## Determination of the biaxial strain in the (11-20) plane at which ZrCo6Ge6 (P6/mmm) attains a target in-plane stress

The aim was to find the biaxial strain in the (11-20) plane for which the in-plane stress of ZrCo6Ge6 (P6/mmm) equals -4.0 GPa to within 0.7 GPa. To this end, LDA calculations were run with VASP. The accessible settings are restricted to -1.6, -0.8, +0.8 and +1.6 %, and no runs are possible at any other value.

A first calculation was made at -1.6 %, yielding -7.7 GPa.

A value that is too low has been obtained up to this point. Since more stretching needs more tensile stress, the setting -0.8 % is selected next, and the result is -3.7 GPa. The search was concluded at -0.8 %, where -3.7 GPa meets the target of -4.0 GPa. Altogether, two runs were needed.